We ask at which pressure the volume per atom of Ba3Ti2SnO9 (Cmmm) reaches 13.01 Å³, within 0.04 Å³, and answer with PBEsol+U calculations in SIESTA. Here the calculation accepts only a few settings, namely 0, 2.5, 5 and 10 GPa.

Our first setting is 0 GPa. It gives 13.27 Å³.

The last value is too high, and pressure lowers the volume per atom. So we step to 2.5 GPa, where the calculation returns 13.08 Å³.

The last step goes the right way but not far enough, so we move on to 5 GPa. It gives 12.90 Å³.

The search ends without a match. Between the neighbouring settings 2.5 GPa and 5 GPa the result crosses 13.01 Å³, yet both miss the tolerance. 2.5 GPa gives the nearest value, 13.08 Å³, and the crossing lies at about 3.5 GPa by linear interpolation.